**Searching crystals that contain fluorine for a given band gap**

We have 9 crystals that contain fluorine, and we want the one whose band gap comes to 10.315 eV, give or take 0.200 eV. Each candidate gets its own PBE0@PBE calculation in GPAW. One thing to keep in mind is that the structures were relaxed with r2SCAN before these calculations were done. To guide the choice we have the mean atomic mass for all candidates, as listed here.

```
candidate          mean atomic mass (u)
TaO2F (P4/mmm)                     58.0
Cs2LiLaF6 (Fm-3m)                  52.6
Cs2PtF6 (Fm-3m)                    63.9
Na2ClF (P4/mmm)                    25.1
CaF2 (fluorite)                    26.0
RbAsF6 (R-3)                       34.3
BaMgBr2F2 (Cm)                     59.9
Sn2OF2 (P4_2/nmc)                  58.3
Tl3GeF7 (P4/mbm)                   74.4
```

Earlier results for crystals that contain fluorine show that those with a higher mean atomic mass mostly have a smaller band gap, and we use this to guide the choice.

1. We begin with Cs2PtF6. The calculation gives 5.652 eV.
2. With the value below the target, CaF2 is tried next for its lower mean atomic mass of 26.0 u. The result is 10.227 eV.

This is the crystal we were looking for, so the search ends here.